The goal is a crystal with a volume per atom of 25.681 Å³. A deviation of up to 0.500 Å³ is accepted. There are 10 crystals of space group I4mm to choose from. We calculate them one by one with PET-MAD-S 1.6 in UPET 0.3.1. The mean atomic mass of each candidate is already known. The table lists it.

| candidate | mean atomic mass (u) |
|---|---|
| MoSiC | 45.3 |
| YSc4Al2N7 | 30.1 |
| LaAl3Hg | 84.1 |
| HgSnPb3S5 | 110.1 |
| ZnPb4Se4S | 124.2 |
| YScInN3 | 48.5 |
| TaSbO5 | 54.7 |
| TiW2Si5Ge | 69.8 |
| HfTiPb2O6 | 73.7 |
| LaIrGe3 | 109.8 |

Among crystals of space group I4mm, earlier results link a higher mean atomic mass to a larger volume per atom in most cases. This guides the search.

The search begins with MoSiC, which gives a volume per atom of 12.375 Å³. The result is too low. We turn to a higher mean atomic mass and choose HgSnPb3S5 (110.1 u). It yields 25.851 Å³. HgSnPb3S5 gives 25.851 Å³, which meets the target of 25.681 Å³.